Finding the strain along [010] under uniaxial stress that gives Ti3Sn (Cmcm) the wanted volume per atom

We look for the strain along [010] under uniaxial stress that gives Ti3Sn (Cmcm) a volume per atom of 18.14 Å³, within 0.01 Å³. Each run is a PET-OMat-S calculation in UPET. You can run the calculation at -1, 0, +1 and +2 %, but at no other setting.

Run 1 is at 0 %. We get 18.04 Å³. With +1 % we get 18.09 Å³. We chose this setting because the last value was too low and stretching a crystal usually gives it more volume.

From the last two runs, a straight line points to about +2.0 %. We use +2 %, the nearest available setting. The result is 18.15 Å³. This is within the tolerance, so the search ends.

Here are all the runs, listed in the order in which they were done.

| strain (%) | volume per atom (Å³) |
|---|---|
| 0 | 18.04 |
| 1 | 18.09 |
| 2 | 18.15 |